### Finding the thickness of a film with (001) faces at which NaCl (rock salt) reaches a set band gap

The task is to find the thickness of a film with (001) faces at which NaCl (rock salt) has a band gap of 4.842 eV, within 0.005 eV. The runs use LDA in FLEUR. All structures come from an earlier relaxation with PBEsol, a different method. Results can be obtained for 5.6, 8.4, 11.2 and 14 Å, and for no other settings.

At 8.4 Å, the first run gives 4.858 eV. That is too high, and one run alone does not show which way to go, so a second run is made at 11.2 Å. It gives 4.841 eV. Since this lies within the tolerance of the target value, no further runs are needed.